At which biaxial strain in the (100) plane does the mean nearest-neighbour distance of Bi (Cmce) come to 3.3097 Å, within 0.0005 Å? This was determined from PBEsol calculations in VASP. Only a fixed set of settings can be used for the runs, namely -1.5, -0.75, 0, +0.75 and +1.5 %.

At +1.5 %, a value of 3.3107 Å is obtained.
The value so far is too high. Since stretching a crystal usually moves its atoms apart, the next run uses 0 %, which gives 3.3064 Å.
Since the target falls between the values obtained at 0 % and +1.5 %, a run at +0.75 % was made, giving 3.3095 Å.
The result is close enough to the target of 3.3097 Å, and three runs were needed in total.
Interpolating between the runs, a value of exactly 3.3097 Å is estimated at about +0.875 %.

A summary of all runs, in the order of execution, is given here.

\begin{tabular}{lr}
\hline
strain (\%) & mean nearest-neighbour distance (Å) \\
\hline
1.5 & 3.3107 \\
0 & 3.3064 \\
0.75 & 3.3095 \\
\hline
\end{tabular}